## Mo2TeSe2S (Cm): determination of the strain along [001] under uniaxial stress that yields a target mean nearest-neighbour distance

This section describes a search for the strain along [001] under uniaxial stress that brings the mean nearest-neighbour distance of Mo2TeSe2S (Cm) to 2.5109 Å, with a tolerance of 0.0005 Å. All runs use PBE+D3(BJ) in VASP 6.6.1. Only the settings -1.2, 0, +1.2 and +2.4 % are available for runs.

A first calculation at 0 % yields 2.5198 Å.

The value obtained so far is too high. Since stretching a crystal usually moves its atoms apart, the next run is made with -1.2 %, which gives 2.5112 Å.

The target is thereby met within the tolerance, so no further runs are made.